The search concerns 15 crystals that contain carbon. The aim is to find one with a maximum zone-centre phonon frequency without LO shift of 889 cm⁻¹ ± 40 cm⁻¹, calculating the candidates one at a time with PBEsol in Quantum ESPRESSO.

Earlier calculations provide the following bulk modulus for the candidates.

```
candidate             bulk modulus (GPa)
LaC2 (I4/mmm)                      102.3
CdCO3 (R-3c)                       102.8
TiSi2C3 (I-4m2)                    199.6
LiAlC (half-Heusler)               134.0
TiTa2CN2 (P-6m2)                   311.7
Rb2PdC2 (P-3m1)                     35.3
B2TeC (I-42d)                      173.6
Ta2NbCN2 (P-6m2)                   335.1
HfMoC (P3m1)                       223.9
HfTa3CN3 (Pm-3m)                   339.5
ZrGeC2 (P3m1)                      149.3
GeSiC2 (P-4m2)                     204.2
TiSi3C4 (P-4m2)                    205.4
WC (WC type)                       411.7
Ta2C (CdI2 type)                   273.0
```

Previous results for crystals that contain carbon relate the two properties. Those with a higher bulk modulus mostly have a lower maximum zone-centre phonon frequency without LO shift, and this directs the choice.

Starting with TiSi2C3, the result is 823 cm⁻¹. This is too low, so a crystal with a lower bulk modulus is next: B2TeC, with 173.6 GPa. It gives 874 cm⁻¹. The result matches the target of 889 cm⁻¹ within the tolerance. This crystal is the one looked for.